## Finding the biaxial strain in the (001) plane at which W4Se5S3 (Pm) reaches a set band gap

The band gap of W4Se5S3 (Pm) should reach 1.202 eV within 0.010 eV. The biaxial strain in the (001) plane is varied to find the point. Method: HSE06@PBE, program: GPAW. Geometry relaxation was done separately, using r2SCAN+D3(BJ). The available settings are -1.6, -0.8, 0, +0.8 and +1.6 %. No others can be run.

At 0 %, the first calculation gives 1.367 eV.

The value lies above the target. A second run at +1.6 % should show the direction. It gives 1.203 eV. This lies within the tolerance. The search ends.